A target effective hole mass among crystals that contain gallium

The target is an effective hole mass of 0.70 mₑ, with a tolerance of 0.02 mₑ. We compute candidates from 12 crystals that contain gallium one after the other, using r2SCAN in VASP.

The table below lists the band gap of each candidate from earlier calculations.

| candidate | band gap (eV) |
|---|---|
| Al2GaN3 (I4/mmm) | 3.3 |
| Al5GaAs5P (Cm) | 1.7 |
| Al3Ga2In5As10 (Pm) | 0.6 |
| AlGa4Sb5 (Imm2) | 0.7 |
| Y2Sc2GaN5 (C2/m) | 0.9 |
| NbGaC2 (P6_3mc) | 0.4 |
| Al2GaIn2As5 (R3m) | 0.6 |
| GaInCd4Ag2Se8 (Amm2) | 0.7 |
| SrGaBO4 (Pnma) | 4.3 |
| GaInSeS (Pmn2_1) | 1.8 |
| GaB2As2P (P3m1) | 0.9 |
| AlGa3P4 (P3m1) | 1.8 |

The choice follows a trend seen in earlier results for crystals that contain gallium. Those with a larger band gap mostly also have a larger effective hole mass.

The first candidate is GaInCd4Ag2Se8, and its effective hole mass comes out as 0.25 mₑ. This is too low, so we take a crystal with a larger band gap next: GaInSeS, whose band gap is 1.8 eV. It gives 0.69 mₑ. The value meets the target of 0.70 mₑ within the tolerance, so this crystal is the one we want.